At which pressure does the lattice parameter a of ScAl2BiO6 (I-42m) come to 5.1791 Å, give or take 0.0040 Å? We answer this with PBEsol runs in GPAW 26.7.0. The available settings are limited to 0, 2, 4 and 8 GPa, and the answer must be sought among these.

Starting point 0 GPa, result 5.1976 Å. With the value too high and knowing that pressure usually shortens the lattice parameters, we step over to 2 GPa. That run gives 5.1772 Å. That is within the tolerance, so the search stops here after two runs. Interpolated between runs, exactly 5.1791 Å would come at roughly 1.81 GPa.